Which of 14 crystals of space group R3m that contain sulfur has a band gap of 1.161 eV, within 0.080 eV? This is answered by calculating the band gap of one candidate at a time, with r2SCAN in GPAW 26.7.0.

Listed below is the formation energy for each candidate, known from calculations carried out earlier.

```
candidate	formation energy (eV/atom)
VCu3SeS3	-0.70
ZnPbS2	-0.73
RbS3Br	-0.44
TaCu3SeS3	-0.71
MgCdS2	-1.24
Ni2SeS	-0.39
Al3AsS3	-0.08
AlCdSbS	-0.60
ZnCuTeS	-0.36
Au3AsS3	0.26
InCdSbS	-0.47
NbInCS	-0.30
MnAlSbS	-0.62
AgAuSeS	0.11
```

Among crystals of space group R3m that contain sulfur, earlier results suggest that the band gap mostly falls as the formation energy rises. The search uses this to choose the next candidate.

1. For the first candidate, NbInCS, the calculation gives 0.767 eV.
2. To bring the result up, the search picks a crystal with a lower formation energy: InCdSbS (-0.47 eV/atom). It gives 0.000 eV.
3. The result for InCdSbS moved away from the target, against the rule of thumb. So the formation energy is not all that counts, and the search continues. To bring the result up, the search picks a crystal with a lower formation energy: MgCdS2 (-1.24 eV/atom). It gives 2.401 eV.
4. Drawing a straight line through the last two points gives a formation energy of roughly -0.84 eV/atom for the target, and the nearest remaining candidate, ZnPbS2 (-0.73 eV/atom), yields 1.190 eV.

This crystal fits the search, and no further candidates are needed.